Among 11 crystals that contain rubidium, one with a band gap of 2.538 eV (tolerance 0.200 eV) is sought. The band gap is calculated candidate by candidate using HSE06@PBE in GPAW 26.7.0. Structural relaxation was carried out separately, with PBE, before these values were calculated. Known values of mean atomic mass for the candidates are as follows.

| candidate | structure | mean atomic mass (u) |
|---|---|---|
| Rb4PbCl6 | R-3c | 69 |
| RbTaO3 | P4mm | 63 |
| RbF | rock salt | 52 |
| RbTlSnF6 | P3m1 | 58 |
| CsRbLu2Se4 | P1 | 111 |
| RbKNb2O6 | P4mm | 41 |
| Rb2GeF6 | P-3m1 | 40 |
| Rb3AuO2 | R-3c | 81 |
| Rb4PdPtC4 | C2/m | 69 |
| CsRbI8 | Pc | 123 |
| RbHf2AlS4O2 | Cmmm | 63 |

The choice is guided by earlier results for crystals that contain rubidium: in these, the band gap is mostly smaller where the mean atomic mass is higher. The first candidate is RbF, with a band gap of 7.556 eV. As the result is too high, the search moves to a higher mean atomic mass, choosing CsRbLu2Se4 (111 u). This gives 2.829 eV. Drawing a straight line through the two latest results gives a mean atomic mass of about 115 u. CsRbI8, with 123 u, is the nearest of those remaining and gives 2.613 eV. This crystal is therefore the one that was looked for, and no further candidates need checking.